Required pressure for a given mean nearest-neighbour distance of ZrGe2SnO6 (R3m)

The question is at which pressure the mean nearest-neighbour distance of ZrGe2SnO6 (R3m) reaches 1.959 Å, within 0.001 Å. I answer it with LDA calculations in CP2K 2026.2. The settings open to me are 0, 3, 6 and 9 GPa. Nothing in between can be run.

Starting point: 0 GPa, with a result of 1.982 Å. It is known that pressure usually brings the atoms closer together. The value I have is too high, so I stepped to 6 GPa on the appropriate side and obtained 1.968 Å. From the last two runs, a linear estimate points to about 9.9 GPa, so I chose 9 GPa as the nearest available setting. It gives 1.959 Å. The result is within tolerance of the target, so no further runs are needed. Total: three runs.